Ca2SiO4 (I4/mmm): setting the density by biaxial strain in the (110) plane

The task: find the biaxial strain in the (110) plane at which the density of Ca2SiO4 (I4/mmm) comes to 3.82 g/cm³, within 0.01 g/cm³. The runs use PBEsol in Quantum ESPRESSO. We may pick from -1, 0, +1 and +2 %. No other setting can be run.

First try: 0 %. This gives 3.88 g/cm³. Here the result is too high. It is known that stretching a crystal usually lowers its density. Following this, we try +2 %. It yields 3.76 g/cm³.

The linear estimate from the last two runs is +1.0 %. Nearest to that is +1 %, which gives 3.82 g/cm³. The result matches 3.82 g/cm³ within the tolerance. We stop here.